For ZnSe (zinc blende), find the thickness of a film with (110) faces at which the electron affinity comes to 3.78 eV within 0.02 eV. Each run is a calculation with PBEsol in Quantum ESPRESSO 7.5. The setting must be one of 4, 6, 8 and 10 Å, as no other runs are possible.

A first calculation at 4 Å yields 3.35 eV. Result of the first run: too low, at an extreme setting. That leaves the settings on one side only. Next: 8 Å, which gives 3.79 eV. Since this lies within the tolerance of the target value, no further runs are needed.